Among 10 crystals that contain sodium, which has a longitudinal speed of sound of 3.66 km/s, within 0.05 km/s? We calculate the longitudinal speed of sound for one candidate after another with PET-MAD-S 1.6 in UPET.

Earlier calculations give the following values of mean nearest-neighbour distance for the candidates.

| candidate | mean nearest-neighbour distance (Å) |
|---|---|
| Rb2Na2PBr (P4mm) | 3.076 |
| K2Na2PBr (P4mm) | 2.992 |
| NaCdP (P6_3mc) | 2.652 |
| Cs2Na2PBr (P4mm) | 3.161 |
| Na2CuSbI6 (P4/m) | 2.999 |
| Na5Ag3Se4 (P-43m) | 2.834 |
| NaMgP (P4/nmm) | 2.693 |
| KNaPdH4 (I-4m2) | 1.946 |
| NaAgCl2 (P4/mmm) | 2.794 |
| NaY2Zn8In (Pmm2) | 2.692 |

For crystals that contain sodium, earlier results indicate that the longitudinal speed of sound is mostly lower where the mean nearest-neighbour distance is larger. The choice of candidates follows this trend.

The first candidate is NaCdP. Its longitudinal speed of sound comes out as 3.85 km/s. The value exceeds the target, so the choice moves to a larger mean nearest-neighbour distance. NaMgP (2.693 Å) gives 6.70 km/s. The rule of thumb fails for NaMgP: its result is further from the target. The mean nearest-neighbour distance does not account for everything, so the search goes on. To bring the value down toward the target, we try a larger mean nearest-neighbour distance. Cs2Na2PBr, at 3.161 Å, gives 2.85 km/s. The line through the two most recent results reaches the target near a mean nearest-neighbour distance of 3.063 Å. We take Rb2Na2PBr (3.076 Å) and obtain 3.24 km/s. Linear estimate from the last two points: a mean nearest-neighbour distance of about 2.984 Å. The closest remaining candidate is K2Na2PBr, at 2.992 Å, which gives 3.64 km/s. The result meets the target of 3.66 km/s, so this is the crystal that was looked for.